Goal: find the share of N replaced by C at which ZrHfN2 (C2/m) has a lattice parameter b of 3.219 Å (±0.001 Å). All runs used r2SCAN in the unnamed plane-wave code. Runs are only available at 0, 6.25, 12.5 and 25 %.

The first run, at 25 %, gives 3.238 Å.

The value from the first run, at the edge of the available settings, is too high. That leaves one direction only, and 6.25 % gives 3.223 Å.

A straight line through the last two runs reaches the target at about 1.3 %. The nearest available setting is 0 %, which gives 3.219 Å.

That meets the target of 3.219 Å within the tolerance, so no further runs are needed.

The runs described above, in order:

| share replaced (%) | b (Å) |
|---|---|
| 25 | 3.238 |
| 6.25 | 3.223 |
| 0 | 3.219 |